Calculations with PBEsol in GPAW are used to determine the thickness of a film with (001) faces at which the surface energy of Na2S (Pnma) equals 0.408 J/m², within 0.001 J/m². Only a limited set of settings is available for the calculations, namely 4.2, 8.3, 12.5 and 16.6 Å.

First, the calculation is carried out at 16.6 Å. The result is 0.410 J/m². A result that is too high was obtained at the extreme setting used first. Hence only the settings on the remaining side need be considered. With 8.3 Å, the value 0.397 J/m² is found. The target is bracketed by the runs at 8.3 Å and 16.6 Å. At 12.5 Å, which lies in between, a value of 0.408 J/m² is obtained. The result agrees with the target within the tolerance, so the search is stopped after three runs.

All runs described above are listed below in the order in which they were carried out.

```
thickness (Å),surface energy (J/m²)
16.6,0.410
8.3,0.397
12.5,0.408
```